Target: a density of 6.085 g/cm³ for BiVO4 (I4_1/amd), tolerance 0.020 g/cm³. Variable: biaxial strain in the (001) plane. Calculations: PBE in GPAW 26.7.0. Calculations can be carried out for -2.4, -1.2, 0, +1.2 and +2.4 % only, and at no other setting.

The search starts at -1.2 %, which gives 6.176 g/cm³. Value so far: too high. Known behaviour: stretching a crystal usually lowers its density. Next setting: +1.2 %, result 5.976 g/cm³. A straight line through the last two runs reaches the target at about -0.1 %. The nearest available setting is 0 %, which gives 6.076 g/cm³. The result meets the target of 6.085 g/cm³ within tolerance. The search ends after three runs.

The table below lists every run described above, in order of execution.

```
strain (%)  density (g/cm³)
-1.2                  6.176
1.2                   5.976
0                     6.076
```